At which biaxial strain in the (0001) plane does the strain normal to the plane of GeSn2Te2Se (P-3m1) reach -1.56 %, within 0.20 %? Calculations with PBEsol in GPAW 26.7.0 answer this. Calculations are available only at -1.6, -0.8, +0.8 and +1.6 %.

A first run at -1.6 % yields 1.70 %.

The value so far is too high. Since a crystal that is stretched in a plane usually gets thinner across it, the next setting is -0.8 %, which gives 0.88 %.

The last two runs, joined by a straight line, point to about +1.58 %. At +1.6 %, the nearest available setting, the value is -2.09 %.

Through the last two results, a straight line meets the target at about +1.17 %, so the next run is at +0.8 %. It gives -1.21 %.

Between +0.8 % and +1.6 % no further setting exists, although the target of -1.56 % falls between their results. Neither is close enough. +0.8 % comes closest, at -1.21 %, and a straight line through both results reaches the target at roughly +1.12 %.

The table below lists all runs in the order in which they were made.

```
strain (%)  normal strain (%)
-1.6                     1.70
-0.8                     0.88
1.6                     -2.09
0.8                     -1.21
```